**Finding the thickness of a film with (11-20) faces that gives ZrHf2CN (R3m) a target density of states near the Fermi level**

For ZrHf2CN (R3m), I want the thickness of a film with (11-20) faces that puts the density of states near the Fermi level at 0.82 states/eV per atom, within 0.01 states/eV per atom. The runs use r2SCAN in VASP 6.6.1. I can give results for 4.9, 6.5, 8.1 and 9.7 Å only, since these are the settings at which runs are possible.

At 6.5 Å, the first result is 0.76 states/eV per atom. That is too low, and from one run I cannot tell which way to go, so I make a second run at 9.7 Å. It gives 0.66 states/eV per atom. I turn to the other side with 4.9 Å, as the last step went the wrong way. This gives 0.82 states/eV per atom. With this, the search is done. The result is within the tolerance, and it took three runs.